Our task is to find the biaxial strain in the (10-10) plane at which NiRuGe4 (R-3m) has a mean nearest-neighbour distance of 2.4624 Å, within 0.0006 Å. Calculations with r2SCAN, run in VASP 6.6.1, will answer it. Only the settings -1, 0, +1 and +2 % are open to calculation, and no values in between can be tried.

Starting at 0 %, we find 2.4724 Å.

So far the value is too high. Physics gives a clear hint here: stretching a crystal usually moves its atoms apart. Following that hint, we move to -1 % and obtain 2.4620 Å. The search is finished, since this value is close enough to 2.4624 Å. It took two runs.